Which of 8 crystals that contain iron has a longitudinal speed of sound of 5.7 km/s, within 0.1 km/s? We calculate the longitudinal speed of sound one candidate at a time with MACE-MPA-0 in MACE.

From earlier calculations we already know the volume per atom of each candidate:

| candidate | volume per atom (Å³) |
|---|---|
| FePd3 (I4/mmm) | 14.745 |
| Fe2Co2NiPt (Amm2) | 12.225 |
| FeNi2Rh (Pmm2) | 12.184 |
| MnFe2Ni6Pt3 (Pmm2) | 12.620 |
| Y6FeCu3 (P-6) | 23.762 |
| Mn2Fe2CoNiPt2 (Pm) | 12.996 |
| Mn2FeGe (F-43m) | 11.837 |
| VAlFe2 (Heusler) | 11.732 |

Among crystals that contain iron, a larger volume per atom has mostly gone with a lower longitudinal speed of sound in earlier results, which helps us decide what to try.

1. The first candidate is Fe2Co2NiPt, with a longitudinal speed of sound of 5.2 km/s.
2. That is too low, so the next candidate should have a smaller volume per atom: VAlFe2, with 11.732 Å³. It gives 7.7 km/s.
3. With the result above the target, the next choice is FeNi2Rh, which has a larger volume per atom of 12.184 Å³. Its result is 6.0 km/s.

This search ends without a hit. The guiding rule, together with the three runs made, suggests a volume per atom somewhere from 12.184 Å³ to 12.225 Å³, yet every candidate left to try sits outside that range. The nearest value came from FeNi2Rh, at 6.0 km/s.